For ZnGaAsS (R3m), I searched for the share of As replaced by Sb that sets its band gap to 0.533 eV, within 0.050 eV, using PBEsol+D3(BJ) in GPAW. Before these calculations, I had relaxed the crystal structures with r2SCAN. I could only run the calculations at 0, 33.3, 66.7 and 100 %, so the answer has to come from those settings.

At 100 %, the result is 0.000 eV. Because I had started at an extreme setting and fallen short, there was only one direction left to go. I moved to 66.7 % and obtained 0.146 eV. The direction was right, the distance too short. At 0 %, further on, I get 0.903 eV. Drawing a straight line through the last two results, I expect the target near 33 %. I ran the closest available setting, 33.3 %, and got 0.526 eV. This falls within the tolerance, and I stopped there.